# Selecting from crystals that contain nitrogen by density

The search covers 10 crystals that contain nitrogen, with a density of 9.521 g/cm³, within 0.300 g/cm³, as the aim. One candidate at a time is calculated with PW91 in VASP. For all candidates, the mean atomic mass is known in advance:

| candidate | structure | mean atomic mass (u) |
|---|---|---|
| Zr2HfTaN4 | P-6m2 | 74.74 |
| HfN | rock salt | 96.25 |
| ScAl3N4 | Pm-3m | 22.74 |
| AlIn2N3 | Cmc2_1 | 49.77 |
| ZrHfMo4N6 | P-3m1 | 61.46 |
| Ta2NbN3 | P-6 | 82.80 |
| TaN | wurtzite | 97.48 |
| ScInN2 | P4/mmm | 46.95 |
| ZrHf3N4 | Pm-3m | 85.34 |
| AlN | NiAs type | 20.49 |

Since earlier results for crystals that contain nitrogen mostly pair a higher mean atomic mass with a higher density, the search is steered accordingly.

The first candidate is ScAl3N4, with a density of 4.028 g/cm³.

The result is too low, which points to a higher mean atomic mass. The next candidate is therefore Zr2HfTaN4, with a mean atomic mass of 74.74 u, and it gives 10.647 g/cm³.

A straight line through the last two results puts the target at a mean atomic mass of about 65.89 u. Of the crystals left, ZrHfMo4N6 comes nearest, at 61.46 u, and gives 9.495 g/cm³.

The result meets the target of 9.521 g/cm³ within the tolerance, so this is the crystal sought.